Finding the biaxial strain in the (001) plane that gives Ge2SiN4 (Imma) a chosen volume per atom

For Ge2SiN4 (Imma), we search for the biaxial strain in the (001) plane that gives a volume per atom of 9.39 Å³ within 0.01 Å³. The calculations use SevenNet-0+D3(BJ) in SevenNet. Calculations are possible at -3, -2, -1 and 0 % and at no intermediate or further settings.

The search begins at 0 %, where the result is 9.48 Å³. The value so far is too high. Since stretching a crystal usually gives it more volume, the next run moves to -1 %, which gives 9.39 Å³. This is close enough to the target of 9.39 Å³, which ends the search after two runs.